To find the pressure at which Sn (diamond) has a volume per atom of 36.4 Å³ within 0.1 Å³, runs at several settings are calculated with PBE in VASP 6.6.1. Calculations are available only at 0, 0.5, 1, 1.5 and 2 GPa.

At 0 GPa, the first calculation gives 36.9 Å³. The value found up to this point is too high. Pressure lowers the volume per atom, so the search moves to 1 GPa, where the result is 35.9 Å³. Drawing a straight line through the last two results puts the target near 0.50 GPa. The run is made at 0.5 GPa, the nearest available setting, and gives 36.4 Å³. The target is reached within the tolerance, and the search finishes here.